## A search of crystals that contain arsenic for a given longitudinal speed of sound

Target: a longitudinal speed of sound of 4.63 km/s, within 0.07 km/s, among 13 crystals that contain arsenic. Method: PET-OMat-S in UPET, one candidate per run. As a guide, the mean atomic mass of each candidate, already known, is listed in the following table.

| candidate | structure | mean atomic mass (u) |
|---|---|---|
| LiFeAsO4 | Pnma | 28.81 |
| AlGa2In2As5 | Cm | 77.07 |
| In4SbAsP2 | Pmm2 | 89.74 |
| ZnInAsSe | R3m | 83.52 |
| GaIn3As4 | P-43m | 89.23 |
| Al2In2Sb3As | Fmm2 | 90.48 |
| Al2In2SbAs3 | Pm | 78.77 |
| Al6AsP5 | Cm | 32.64 |
| Ga2InSbAs2 | P3m1 | 87.64 |
| NiAgAsBr | R3m | 80.35 |
| In4SbAs2P | Cm | 95.23 |
| Ga3As2N | I-4m2 | 62.17 |
| Al2AgAsSe2 | I-4m2 | 65.78 |

Among crystals that contain arsenic, a higher mean atomic mass has mostly gone together with a lower longitudinal speed of sound in earlier results. The search uses this as a guide.

We start with NiAgAsBr. Its longitudinal speed of sound comes out as 3.31 km/s. The value is too low, so the search turns to a lower mean atomic mass: Al2AgAsSe2, at 65.78 u, gives 4.43 km/s. A linear estimate from the last two results places the target near a mean atomic mass of 63.18 u. The closest remaining candidate is Ga3As2N, with 62.17 u, which yields 5.15 km/s. The search is concluded at this step. Given the rule that guided it and the values obtained, the mean atomic mass sought lies between 62.17 u and 65.78 u. Among the candidates that have not been tried, there is none in this range. For comparison, the closest result was that of Al2AgAsSe2, at 4.43 km/s, after three runs in total.